### Screening of crystals that contain yttrium for a wanted c-axis thermal expansion coefficient at 300 K

To identify which of 12 crystals that contain yttrium reaches a c-axis thermal expansion coefficient at 300 K of 27.57 ×10⁻⁶/K, within 0.90 ×10⁻⁶/K, the candidates are calculated in turn with PBEsol in Quantum ESPRESSO 7.5.

For each candidate, the shear modulus from earlier calculations is shown in the table.

```
candidate,shear modulus (GPa)
YC2 (I4/mmm),44.01
LiYS2 (R-3m),32.57
LiYTe2 (R-3m),22.32
YAu2 (I4/mmm),43.02
NaYSe2 (R-3m),26.55
YPO4 (I4_1/amd),63.31
RbYO2 (R-3m),51.41
YScGaN3 (P3m1),80.87
Y2O3 (P-3m1),51.19
KYO2 (R-3m),54.42
RbYTe2 (R-3m),17.83
Y2AsPO8 (I-4m2),57.79
```

The choice is guided by earlier results for crystals that contain yttrium, in which those with a higher shear modulus mostly have a smaller c-axis thermal expansion coefficient at 300 K.

As the first candidate, YAu2 is calculated, and its c-axis thermal expansion coefficient at 300 K comes out as 10.13 ×10⁻⁶/K. The value lies below the target. The next candidate, LiYTe2, has a lower shear modulus (22.32 GPa) and yields 27.00 ×10⁻⁶/K. The target value of 27.57 ×10⁻⁶/K is reached with this crystal, after two runs in total.